At which pressure does the volume per atom of AlGa3As2P2 (Cm) reach 21.724 Å³, within 0.060 Å³? Calculations with SevenNet-0 in SevenNet answer this. Runs could be performed at 0, 1, 2 and 3 GPa and at no other settings.

To begin with, a run at 1 GPa gives 21.844 Å³. Here the value was too high, and pressure lowers the volume per atom. The next setting chosen on that basis was 2 GPa, giving 21.564 Å³. Between 1 GPa and 2 GPa, which are neighbours among the available settings, the target of 21.724 Å³ is crossed, yet both results miss the tolerance. Of these, 1 GPa comes closest at 21.844 Å³. Linear interpolation places the target near 1.4 GPa.